We look for the strain along [110] under uniaxial stress that brings the volume per atom of BPO4 (I-4) to 10.781 Å³, allowing a deviation of 0.006 Å³. Each run uses PBE in CP2K. The available settings are -1.5, -1, -0.5 and 0 %, and no other values can be run.

We start at 0 %. The result is 10.866 Å³. The value so far is too high. Since stretching a crystal usually gives it more volume, the next setting to try is -0.5 %, which gives 10.824 Å³. The linear estimate from the last two runs is about -1.01 %. The closest setting we can use is -1 %, and there the result is 10.780 Å³. The run at -1 % gives 10.780 Å³, within the allowed range around 10.781 Å³. So the answer is -1 %, found in three runs.